Matching a wanted volume per atom within crystals of space group P1 that contain sulfur

I searched 14 crystals of space group P1 that contain sulfur for a volume per atom of 21.3 Å³, with a tolerance of 0.5 Å³, calculating one candidate at a time with r2SCAN in VASP.

The table below gives the known mean atomic mass of each candidate.

```
candidate       mean atomic mass (u)
BeAg2SiS4                         48
GaCuHg2Se3S                      100
HfSnTeSe2S                       102
Ga3InS6                           52
Hf2Sn2TeSe4S3                     95
ZnCd2HgS4                         77
CdCu2GeS4                         55
WMoS3O                            65
Zn3Cd2HgS6                        68
Mg4Ga2Ag2Se3S5                    53
Ba4Sn3PbS8                        86
Sn4Se5S3                          80
SiGeSe2S2                         54
CuAg3Ge2S6                        60
```

Among crystals of space group P1 that contain sulfur, a higher mean atomic mass has mostly gone with a larger volume per atom in earlier results. I relied on that when picking candidates. For ZnCd2HgS4, my first candidate, the volume per atom is 24.0 Å³. With the value too high, the next candidate is Zn3Cd2HgS6, with a lower mean atomic mass (68 u). It yields 22.4 Å³. A linear estimate from the last two results gives a mean atomic mass of roughly 62 u, so I went with CuAg3Ge2S6 (60 u), the closest left, and got 21.1 Å³. So this crystal is the answer, after three runs.